**Screening crystals of space group R3m for a wanted longitudinal speed of sound**

Using PET-OMat-S in UPET, we calculate the longitudinal speed of sound of 13 crystals of space group R3m one by one until one comes within 0.20 km/s of 4.54 km/s. Here are the candidates with their known mean atomic mass:

```
candidate    mean atomic mass (u)
GeSnSeS                     75.59
Al3Ga4N7                    32.71
Mg6CdTe4Se3                 71.83
KCrSeS                      50.53
In4As3P                     89.38
HgZnTe2                    130.29
In8SbAs2P5                  84.06
Ti2Mo2C3                    46.24
CuAuI2                     128.58
AlIn6As2N5                  66.84
YSc3AlN5                    32.08
MgZn4Te5                    92.38
GaAlN2                      31.18
```

Earlier results for crystals of space group R3m show that those with a higher mean atomic mass mostly have a lower longitudinal speed of sound. We use that to pick the next candidate.

We start with Ti2Mo2C3, which gives 7.08 km/s. To bring the value down, we choose a crystal with a higher mean atomic mass, namely In8SbAs2P5 (84.06 u). The result is 4.15 km/s. A straight line through the last two results puts the target at a mean atomic mass of about 79.03 u. Of the candidates left, GeSnSeS comes nearest (75.59 u), and it gives 3.49 km/s. The result for GeSnSeS went the wrong way, so the mean atomic mass alone does not decide it. We continue with the search. To bring the value up, we choose a crystal with a lower mean atomic mass, namely AlIn6As2N5 (66.84 u). The result is 4.53 km/s. This is close enough to the target of 4.54 km/s, so the search ends with this crystal after four runs.